A screen of crystals with the rutile structure by lattice parameter c

The question here is which of 12 crystals with the rutile structure reaches a lattice parameter c of 3.0817 Å, within 0.0300 Å. Candidates are calculated one after the other with vdW-DF-C09, using SIESTA 5.4.2. Each candidate's mean atomic mass was available from the start and is listed below.

\begin{tabular}{lr}
\hline
candidate & mean atomic mass (u) \\
\hline
RhO2 & 44.97 \\
MgF2 & 20.77 \\
SrBr2 & 82.48 \\
FeBr2 & 71.88 \\
IrO2 & 74.74 \\
SnO2 & 50.24 \\
MgH2 & 8.77 \\
SiO2 & 20.03 \\
CrBr2 & 70.60 \\
OsO2 & 74.08 \\
MnBr2 & 71.58 \\
GeSe2 & 76.86 \\
\hline
\end{tabular}

For crystals with the rutile structure, the mean atomic mass and the lattice parameter c have mostly risen together in earlier results. Those with a higher mean atomic mass tend to have a larger lattice parameter c, and this guides the choice.

First, OsO2 is calculated. Its lattice parameter c is 3.2023 Å.

The last result is too high, so a crystal with a lower mean atomic mass is next: CrBr2, whose mean atomic mass is 70.60 u. It gives 3.8360 Å.

The result for CrBr2 moved away from the target, against the rule of thumb. So the mean atomic mass is not all that counts, and the search continues. To bring the result down, the search picks a crystal with a lower mean atomic mass: RhO2 (44.97 u). It gives 3.1033 Å.

With this result the search is complete. It took three runs in total.